Question for this entry: which of the 11 films that contain silicon reaches a surface energy of 0.65 J/m² (within 0.07 J/m²)? Each candidate gets its own PBEsol calculation in SIESTA 5.4.2. The mean nearest-neighbour distance for every candidate is known from previous runs. Here they are:

```
candidate	crystal structure	film	mean nearest-neighbour distance (Å)
NiSi2P3(010)	Imm2	11.1 Å	2.2487
BaSi2(11-20)	CdI2 type	10.2 Å	2.7219
SrAl2Si2(11-20)	P-3m1	4.2 Å	2.6029
CoNiSiGe(110)	Pmc2_1	8.4 Å	2.2629
CoNiSi4(100)	C2/m	6.2 Å	2.2791
Sr2Si(010)	Pnma	5.2 Å	3.0130
TiVSi4(010)	Amm2	3.5 Å	2.4808
ZrTiSi2(100)	Pmn2_1	3.7 Å	2.5218
PtSi(010)	Pnma	5.4 Å	2.3935
Si3C(11-20)	R3m	6.8 Å	1.9998
SiC(10-10)	NiAs type	7.4 Å	1.9944
```

Earlier results for films that contain silicon show that those with a larger mean nearest-neighbour distance mostly have a lower surface energy. I use this to choose the next candidate.

I started with TiVSi4(010) and got 2.38 J/m². The result is above the target, so I picked Sr2Si(010), with a larger mean nearest-neighbour distance of 3.0130 Å. Result: 0.64 J/m². This is within tolerance, so the search ends here after two runs.